Let's find, for Al (hcp), the shear strain between [1-100] and [11-20] at which the mean nearest-neighbour distance is 2.8018 Å, allowing 0.0030 Å either way. The calculations are done with PBEsol in VASP 6.6.1. Before guessing, remember that the setting can only be 0, +1.5, +3 and +4.5 %, because those are the runs we are able to do.

At 0 %, the first calculation comes out at 2.8405 Å.

Look at where we started: an end of the range, and the value was already too high. Only one direction is left, so we go to +1.5 %, which gives 2.8221 Å.

From a linear estimate based on the last two runs, the target should be near +3.2 %, so the next run is at +3 %, the nearest available, giving 2.8037 Å.

Here the result is inside the tolerance, and the search is done after three runs.

Below is every run from the steps above, kept in the order they happened.

| strain (%) | mean nearest-neighbour distance (Å) |
|---|---|
| 0 | 2.8405 |
| 1.5 | 2.8221 |
| 3 | 2.8037 |